For AlGaSbAs (R3m), which pressure brings the lattice parameter c to 20.62 Å, within 0.02 Å? We calculate it with PBE, using CP2K. The available runs are at 0, 1, 2 and 3 GPa only.

Run one, at 1 GPa: 20.67 Å. So far the result is too high. The physics helps here: pressure usually shortens the lattice parameters. Following that, we run 2 GPa and obtain 20.55 Å. The target 20.62 Å falls between the results for 1 GPa and 2 GPa, which sit next to each other in the list of settings. Both miss the tolerance. The best we can do is 1 GPa, with 20.67 Å. Interpolating linearly, the target would be hit at about 1.4 GPa.